Using HSE06 in the unnamed code, we calculate the density of states near the Fermi level of 10 crystals that contain phosphorus one at a time until one comes to 0.575 states/eV per atom, within 0.020 states/eV per atom.

The table below gives the volume per atom for each candidate, as obtained in earlier calculations.

| candidate | structure | volume per atom (Å³) |
|---|---|---|
| In5As2PN2 | R3m | 22.264 |
| GeSnP2 | I-42d | 22.530 |
| MoP | WC type | 14.078 |
| GaAu5P | P4/mmm | 17.842 |
| CdSnAsP | R3m | 27.199 |
| GaRh5P | P4/mmm | 13.746 |
| Ti3PO2 | P-3m1 | 11.265 |
| P2SeO2 | I4/mmm | 12.227 |
| Mn2P | I4/mcm | 10.361 |
| GaP | rock salt | 16.716 |

For crystals that contain phosphorus, earlier results suggest that the density of states near the Fermi level is mostly lower where the volume per atom is larger. We let this guide the search.

Our first choice is In5As2PN2. Its density of states near the Fermi level is 0.085 states/eV per atom.

To bring the result up, we choose Mn2P, whose volume per atom is smaller at 10.361 Å³. The calculation gives 0.642 states/eV per atom.

A linear estimate from the last two results places the target near a volume per atom of 11.793 Å³. The closest remaining candidate is P2SeO2, at 12.227 Å³, which gives 0.074 states/eV per atom.

The straight line through the last two results meets the target at a volume per atom of about 10.581 Å³, so Ti3PO2, with 11.265 Å³, comes next. It gives 0.574 states/eV per atom.

So Ti3PO2 is the crystal we were looking for, with 0.574 states/eV per atom, found after four runs.